At which biaxial strain in the (0001) plane does Ga4SeS3 (P3m1) reach a minimum direct gap of 1.908 eV, within 0.040 eV? We settle this with RPBE+D3(BJ) calculations done in PySCF. We did not relax the structures with the same method. They had been relaxed with PBE+D3(BJ) before these calculations. The setup allows runs at -2.4, -1.6, -0.8 and 0 % only, and nothing in between.

A first run at 0 % yields 1.433 eV.

The first run already used the setting at the end of the range, and its value came out too low. Only settings on one side remain, so the next run used -0.8 %, which gave 1.622 eV.

We are closer but not there yet, so we continued in the same direction to -1.6 %. It gives 1.817 eV.

The direction was right, but the step was too short. At -2.4 %, further along, the result is 2.016 eV.

We stopped here with no setting inside the tolerance. The results for -2.4 % and -1.6 %, two neighbouring settings, lie on either side of 1.908 eV. The closest is -1.6 % with 1.817 eV, and a straight line between the two points reaches the target near -1.97 %.